Which of these 8 crystals that contain aluminium has a minimum direct gap of 1.99 eV, to within 0.09 eV? We work through them one at a time with HSE06@PBE in GPAW. Keep in mind that the geometries were taken from a PBE relaxation done beforehand. The table below lists the mean atomic mass of each candidate, which is already known.

| candidate | structure | mean atomic mass (u) |
|---|---|---|
| AlInHgTe2Se2 | C2 | 107.9 |
| AlGaSbAs | P3m1 | 73.3 |
| Al3BN4 | P3m1 | 18.5 |
| Al2S3 | R-3c | 30.0 |
| AlIn5P6 | P-4m2 | 65.6 |
| Al4GaInN6 | Cm | 31.4 |
| Al2Ga3InP6 | Pm | 47.0 |
| LuAlGa2S6 | R3 | 53.4 |

Earlier results tell us that for crystals that contain aluminium, the minimum direct gap is mostly smaller when the mean atomic mass is higher. That guides the choice here.

We start with AlIn5P6, which gives 1.43 eV. To bring the value up we choose a lower mean atomic mass: Al2Ga3InP6 has 47.0 u and gives 2.24 eV. The linear estimate says a mean atomic mass of about 52.7 u. We pick LuAlGa2S6, whose mean atomic mass of 53.4 u is the closest available, and obtain 2.09 eV. This search ended without a match. Going by the results so far and the rule that guided the search, the crystal we want should have a mean atomic mass between 53.4 u and 65.6 u, but none of the candidates we have not yet tried falls in that range. The closest we came was LuAlGa2S6, at 2.09 eV.